This section follows a search for the strain along [100] under uniaxial stress that brings the uniaxial stress of Co2NiSi6 (I4/mmm) to 2.022 GPa, with a tolerance of 0.400 GPa, based on PBE runs in the unnamed code. Runs are available at -2, -1, +1 and +2 % and at no other settings, which means the setting in question can only be one of these.

The initial run is made at -1 % and gives -2.039 GPa. It is known that more stretching needs more tensile stress. With the current value too low, this pointed the search toward +1 %, and the run there gave 2.077 GPa.

This satisfies the tolerance, and the search is complete. Interpolated between the runs, the setting for exactly 2.022 GPa comes to about +0.97 %.